The aim is to find the strain along [11-20] under uniaxial stress at which Bi2S3 (R-3m) has a transverse strain of -0.38 %, to within 0.07 %. The runs use PBEsol+D3(BJ) in SIESTA 5.4.2. We can only run the calculations at -2, -1, +1 and +2 %.

The search opens with a run at -1 %, which gives 0.34 %. The current value is too high. From physics, a crystal that is stretched in one direction usually shrinks across it. That points us to +2 %, and the run gives -0.69 %. A straight line through the last two runs reaches the target at about +1.1 %. The nearest available setting is +1 %, which gives -0.33 %. This meets the target of -0.38 % within the tolerance. The search is complete.